This section follows a search for the share of Br replaced by Se that gives BeBr2 (Ibam) a gap between filled and empty levels of 6.616 eV, within 0.200 eV, the gap between filled and empty levels being calculated with HSE06@PBE in GPAW 26.7.0. It should be said that the structures were not relaxed in these calculations but had been relaxed beforehand with r2SCAN+D3(BJ). Only the settings 0, 5, 12.5 and 25 % are open to calculation, which means that the value in question has to be located within this fixed set.

A first calculation at 12.5 % yields 1.946 eV. This is too low, and since a single run does not show which way to go, a second run is made at 25 %. It gives 1.556 eV.

Since the last change took the result further from the target, the next setting, 0 %, lies on the opposite side. It yields 6.517 eV. This meets the target 6.616 eV within the tolerance, which concludes the search after three runs.